Which of 14 sheets that contain oxygen has an ionisation energy of 4.930 eV, within 0.200 eV? The ionisation energy is calculated for one candidate at a time with r2SCAN in VASP. Previously calculated mean nearest-neighbour distance for each candidate:

```
candidate	form	mean nearest-neighbour distance (Å)
SbPO4	single layer	1.608
BiBrO	single layer	2.617
GeSnO4	single layer	1.955
WO2	single layer	2.044
PbO2	single layer	2.213
CrClO	single layer	2.096
MoO3	single layer	1.756
Ge3Sb2O9	single layer	1.775
TaIBrO	single layer	2.333
SnO2	single layer	2.096
Tl2O	turned 180°, Tl over a deeper Tl	2.541
CdPO3	single layer	1.709
VBrO	single layer	2.155
K2O	single layer	2.630
```

Trend from earlier results, limited to sheets that contain oxygen: larger mean nearest-neighbour distance, mostly lower ionisation energy. Candidates are picked accordingly. Starting with Ge3Sb2O9 gives an ionisation energy of 6.683 eV. This is too high, so the next candidate has a larger mean nearest-neighbour distance: SnO2, with 2.096 Å. It gives 8.731 eV. The result for SnO2 lies further from the target, although the mean nearest-neighbour distance suggested otherwise. The search continues with this in mind. Since the value is above the target, a candidate with a larger mean nearest-neighbour distance follows: K2O, at 2.630 Å. Result: 1.663 eV. From the last two points, a linear estimate points to a mean nearest-neighbour distance of roughly 2.383 Å. TaIBrO, with 2.333 Å, is the nearest candidate left. Its result is 5.332 eV. The result exceeds the target. Next is a crystal with a larger mean nearest-neighbour distance, Tl2O (2.541 Å), which gives 4.941 eV. It matches the target of 4.930 eV. Search complete after five runs.